## Strain along [111] under uniaxial stress required for a target band gap in MgSe (rock salt)

Calculations with DD-r2SCANH in the unnamed plane-wave code were used to find the strain along [111] under uniaxial stress at which the band gap of MgSe (rock salt) came to 3.28 eV, to within 0.02 eV. Structural relaxation had been done beforehand with r2SCAN. Runs were available for -4.5, -3, -1.5 and 0 %, and only for these.

The first run, at −4.5 %, gave 3.02 eV.

The value from the first run was too low. That run had used an extreme setting, so all remaining settings lay on one side of it, and −1.5 % came next, giving 3.28 eV. Since this met the target within the tolerance, the search was complete after two runs.